The aim is to find, among 12 crystals of two elements, a crystal with a Fermi velocity of 8.0 ×10⁵ m/s within 0.2 ×10⁵ m/s. Candidates are calculated one after another with vdW-DF-C09 in SIESTA 5.4.2. All geometries had been relaxed with r2SCAN prior to the calculations reported here.

Each candidate is listed here with its mean atomic mass, which needs no new calculation.

```
candidate  structure  mean atomic mass (u)
NbPd3         I4/mmm                   103
MgBi       NiAs type                   117
NiIr2      CdI2 type                   148
NiRu2      CdI2 type                    87
Ti2Cu         I4/mmm                    53
InBi       NiAs type                   162
AgBi       NiAs type                   158
Fe2Ni      CdI2 type                    57
Co2Ni      CdI2 type                    59
IrSi2       fluorite                    83
WN           WC type                    99
NaBi       NiAs type                   116
```

Among crystals of two elements, a higher mean atomic mass mostly goes with a higher Fermi velocity, according to earlier results. The search uses this to choose the next candidate. We start with NaBi, which gives 4.0 ×10⁵ m/s. The value falls short of the target, so the next choice is InBi, whose mean atomic mass is higher at 162 u. Its result is 8.0 ×10⁵ m/s. That matches the target of 8.0 ×10⁵ m/s, so this is the crystal that was sought.